**Finding the biaxial strain in the (001) plane that gives Zn5TeSe3S (Imm2) a chosen volume per atom**

Here the biaxial strain in the (001) plane serves as the setting to be tuned. The goal is a volume per atom of 24.34 Å³ for Zn5TeSe3S (Imm2), within 0.03 Å³, as calculated with PBE in VASP 6.6.1. The available runs cover the settings -1.6, -0.8, 0, +0.8 and +1.6 %. No other setting can be run.

Starting at 0 %, the calculation returns 24.00 Å³. The last result was too low. The correction follows from the fact that stretching a crystal usually gives it more volume. The next run was made at +1.6 %. This gave 24.32 Å³. This result lies within the tolerance, so the search ends here.